### Searching crystals of space group R3 for a wanted band gap

The question is which of 12 crystals of space group R3 has a band gap of 5.4 eV, within 0.1 eV. It is answered by calculating the band gap of the candidates one by one, with HSE06 in VASP. The crystal structures used here had been relaxed beforehand with a different method, PBE.

Each candidate has a known mean atomic mass, and these values are listed in the following table.

```
candidate      mean atomic mass (u)
Mn2BiSbO6                     53.66
GaIn2BiO6                     60.43
Cd2SiGeO6                     42.15
LaGaB2O6                      32.62
Na2TiWO6                      37.37
ScFe2BiO6                     46.16
GaIn3O6                       51.02
MgSn2PbO6                     56.49
Y2Sc3GaN6                     38.87
LaYScSbO6                     49.05
Li2GeTeO6                     31.01
Sc4Al2GaInO12                 30.52
```

In earlier results for crystals of space group R3, crystals with a higher mean atomic mass mostly showed a smaller band gap. Candidates are therefore picked with this trend in mind.

The search is started with Na2TiWO6. Its band gap comes out as 3.5 eV. This result is too low, so a crystal with a lower mean atomic mass is chosen next: Sc4Al2GaInO12, whose mean atomic mass is 30.52 u. It gives 5.4 eV. This crystal is therefore the one that was looked for, and the search is complete.